### On the pressure needed for a given c-axis Drude plasma energy in NbAl3 (I4/mmm)

At which pressure does the c-axis Drude plasma energy of NbAl3 (I4/mmm) reach 1.796 eV, within 0.005 eV? Calculations with PBEsol in VASP 6.6.1 answer this. Runs could be performed at 0, 5, 10 and 15 GPa and at no other settings.

At 0 GPa, the first run yields 1.736 eV.
With the first run placed at the extreme end of the range and its result too low, the search could only move in one direction. 5 GPa was therefore tried next, giving 1.741 eV.
The direction was right, the distance not. At 15 GPa, further along, the value is 1.839 eV.
A straight line through the last two runs reaches the target at about 10.6 GPa. The nearest available setting is 10 GPa, which gives 1.793 eV.
Since this is within the tolerance of the target value, the search was complete after four runs.

In the table that follows, the runs discussed above are given in chronological order.

| pressure (GPa) | c-axis Drude plasma energy (eV) |
|---|---|
| 0 | 1.736 |
| 5 | 1.741 |
| 15 | 1.839 |
| 10 | 1.793 |